Finding the pressure at which MoS2 (P6_3/mmc) reaches a wanted width of the top valence band

For MoS2 (P6_3/mmc), we ask which pressure gives a width of the top valence band of 2.06 eV, with a tolerance of 0.02 eV, and answer it with PBEsol runs in the unnamed plane-wave code. Runs can be performed at -2, -1, 0, 0.3, 0.7, 1.5, 3, 5, 7.5 and 10 GPa, but not at any intermediate setting.

We start at 0 GPa, which gives 1.88 eV.

The value is below the target. A second run at 3 GPa is needed to find the direction, and gives 1.99 eV.

The last two runs suggest, on a straight line, a setting of about 4.91 GPa. We use 5 GPa and get 2.05 eV.

The result falls within the tolerance, and no further runs are needed.